The task was to set the thickness of a film with (11-20) faces so that GaAlAs2 (P3m1) had an ionisation energy of 5.605 eV, within 0.030 eV. Calculations with r2SCAN+D4 in the unnamed plane-wave code answered it. Runs were possible only at 4, 8, 12 and 16 Å.

First we tried 16 Å. That gave 5.359 eV.

The first run sat at the edge of the available settings, and its value came out too low. That left one side to search. 12 Å came next and gave 5.458 eV.

That moved toward the target, but too little. We went further, to 8 Å. It gave 5.611 eV.

That fell within the tolerance. No further run was needed.

The table below lists all runs in the order they were made.

| thickness (Å) | ionisation energy (eV) |
|---|---|
| 16 | 5.359 |
| 12 | 5.458 |
| 8 | 5.611 |